Among 11 crystals that contain cadmium, we are looking for one whose effective electron mass is 0.329 mₑ, to within 0.020 mₑ. Each candidate is calculated in turn with LDA in GPAW 26.7.0. The structures used here come from an earlier relaxation with PBEsol. From earlier calculations, we already know the minimum direct gap of each candidate. The table below lists these values.

```
candidate          minimum direct gap (eV)
Be3Cd3SeS5 (P3m1)                     1.47
CdTeO4 (Pmn2_1)                       1.05
SrCdS2O8 (Amm2)                       3.24
CdTiO3 (R-3)                          3.01
ZnBeCd2Se4 (Pmm2)                     0.96
CdF2 (P3_121)                         1.96
BeCdSeS (P3m1)                        0.87
Mg3CdTe4 (Cm)                         1.65
Na6CdBr8 (Fm-3m)                      3.15
Cd2SeS (P3m1)                         0.47
Be3CdF8 (C2/m)                        5.10
```

Earlier results for crystals that contain cadmium show that those with a larger minimum direct gap mostly have a larger effective electron mass as well. We use this to guide the choice among the candidates.

We begin with Be3Cd3SeS5, which gives 0.208 mₑ. That is too low, so next we take a crystal with a larger minimum direct gap: Mg3CdTe4, whose minimum direct gap is 1.65 eV. It gives 0.142 mₑ. Mg3CdTe4 did not behave as the rule of thumb suggested: its result moved away from the target. So the minimum direct gap is not the whole story, and we keep searching. We are too low, which points to a crystal with a larger minimum direct gap. With 1.96 eV, CdF2 fits, and it gives 0.331 mₑ. With that, this crystal meets the target of 0.329 mₑ, and no further candidates need checking.